The question here is which biaxial strain in the (001) plane gives Ba2YCu3O8 (P4/mmm) a density of 6.761 g/cm³, within 0.010 g/cm³, and we settled it with r2SCAN calculations in the unnamed plane-wave code. The available runs are restricted to -3, -2, -1 and 0 %, and intermediate settings were not computed.

A first calculation at 0 % yields 6.586 g/cm³.

So far the result is too low. Because stretching a crystal usually lowers its density, the search continued with -2 % and obtained 6.754 g/cm³. The result falls within the tolerance, so no further runs are needed. In total the search took two runs.